Calculations with PBEsol in VASP were run for HfZn2SnO6 (P2_1/c) to find the biaxial strain in the (010) plane giving a band gap of 2.657 eV, within 0.010 eV. Runs were limited to -3, -1.5, 0, +1.5 and +3 %, and the answer was sought among these settings only.

We started at 0 %, which gave 2.432 eV. This came out too low, but one run alone did not show the direction, so a second run followed at -3 %, giving 2.684 eV.

Since the target fell between the values at -3 % and 0 %, we chose -1.5 %, which lies between them, and obtained 2.617 eV. The search ended without a match. Between -3 % and -1.5 %, which are neighbours among the available settings, the result crossed 2.657 eV, yet neither value was close enough. Of the two, -3 % was closer with 2.684 eV. Interpolating linearly gave an estimate of about -2.4 %.